It is to be found which of 10 crystals of space group P-3m1 reaches a shear modulus of 39 GPa to within 2 GPa. For this, PET-OMAD-S calculations in UPET 0.3.1 are run on one candidate at a time. Below, the candidates are listed together with their mean nearest-neighbour distance, known from earlier calculations.

```
candidate  mean nearest-neighbour distance (Å)
Ba3Zn2Cd                                 3.485
Sc3Ge2Cl                                 2.678
Sc3Si2Cl                                 2.658
CuAu5Sn6                                 2.749
WMo5N6                                   2.155
La2ScGa9                                 2.871
La2SeO2                                  2.542
Sc3C2Cl                                  2.332
Y3Si2Cl                                  2.823
La2SO2                                   2.515
```

Among crystals of space group P-3m1, a larger mean nearest-neighbour distance has mostly been found together with a lower shear modulus in earlier results. The choice of the next candidate is guided by this.

1. A first calculation was made for Y3Si2Cl, giving 35 GPa.
2. The value is too low. The search moves to a smaller mean nearest-neighbour distance. For CuAu5Sn6, with 2.749 Å, the result is 26 GPa.
3. Contrary to the rule of thumb, CuAu5Sn6 gave a value further from the target, which shows that the mean nearest-neighbour distance does not decide the matter alone. The search was then continued. To bring the result up, a candidate with a smaller mean nearest-neighbour distance is needed. The next calculation is for Sc3Si2Cl, with a mean nearest-neighbour distance of 2.658 Å, and gives 31 GPa.
4. A straight line through the last two results puts the target at a mean nearest-neighbour distance of about 2.512 Å. Of the remaining candidates, La2SO2 comes nearest (2.515 Å), and it gave 42 GPa.
5. According to a straight line through the last two results, a mean nearest-neighbour distance of about 2.554 Å is needed. The nearest remaining candidate, La2SeO2 (2.542 Å), gave 38 GPa.

This is the crystal that was looked for, and no further candidates are examined. In total, five runs were required.